**Picking one crystal from crystals of three elements by its volume per atom**

Target: a volume per atom of 23.66 Å³, within 0.70 Å³, among 12 crystals of three elements. Calculations run one candidate at a time, with SevenNet-0+D3(BJ) in SevenNet 0.13.0.

For guidance, the known mean atomic mass of all candidates:

| candidate | structure | mean atomic mass (u) |
|---|---|---|
| Sn3Se4S2 | P-1 | 81.79 |
| MnCdTe2 | Cm | 105.64 |
| MgNb2O6 | P2_12_12 | 34.01 |
| InBrO | Fddd | 70.24 |
| Al2SiO5 | P-1 | 20.26 |
| CaWS4 | I4_1/a | 58.69 |
| CdZnS2 | P3m1 | 60.48 |
| BaSrF4 | R-3m | 50.16 |
| Na2Si2O5 | Ccc2 | 20.24 |
| AlGa3Sb4 | Cm | 90.40 |
| Zn4SeS3 | P-43m | 54.58 |
| ZrGeO4 | R-3m | 37.98 |

Among crystals of three elements, a higher mean atomic mass has mostly gone with a larger volume per atom in earlier results, so that guides which candidate to try.

The first candidate is AlGa3Sb4. Its volume per atom comes out as 28.91 Å³. That is too high, so the next candidate should have a lower mean atomic mass: InBrO, with 70.24 u, which gives 17.86 Å³. Following a straight line through the last two results, a mean atomic mass of about 80.82 u should fit. Sn3Se4S2, with 81.79 u, is the nearest remaining and gives 24.13 Å³. Found after three runs: this crystal is within the tolerance of the target value.